Finding the share of Ga replaced by Al that gives Ga2O3 (C2/m) a chosen band gap

Using PBE+D3(BJ) in CP2K 2026.2, we look for the share of Ga replaced by Al that brings the band gap of Ga2O3 (C2/m) to 2.468 eV, within 0.090 eV. The geometries used here come from an earlier relaxation with PBEsol. We can run calculations at 0, 25, 50, 75 and 100 % and at no other settings.

At 100 %, the first value obtained is 4.661 eV. With the first run at the end of the available range and its result too high, the search can only move one way. Next is 50 %, which gives 3.377 eV. From a straight line through the last two runs, the target should lie near 15 %. A run at 25 %, the nearest setting on offer, gives 2.676 eV. That was a move in the right direction, though not far enough, so we go on to 0 %, which gives 2.251 eV. The target of 2.468 eV sits between the values for the adjacent settings 0 % and 25 %, and neither lies within the tolerance. The search therefore stops with no setting found. The best of the two is 25 %, at 2.676 eV, and linear interpolation suggests the target would be reached at about 13 %.